# Tuning the density of LiLa2NiSb4 (P-4m2) through the biaxial strain in the (100) plane

For LiLa2NiSb4 (P-4m2), the biaxial strain in the (100) plane is varied until the density reaches 6.69 g/cm³ within 0.02 g/cm³. Each run is a MACE-MPA-0 calculation in MACE. The data set covers -2, -1, 0, +1 and +2 % and no intermediate settings.

At 0 %, the starting run gives 6.78 g/cm³.

It is known that stretching a crystal usually lowers its density. With the current value too high, the next setting is +2 %, and it gives 6.61 g/cm³.

The last two runs, joined by a straight line, point to about +1.1 %. The nearest setting available is +1 %, and it gives 6.69 g/cm³.

This is within the tolerance, so the search ends here.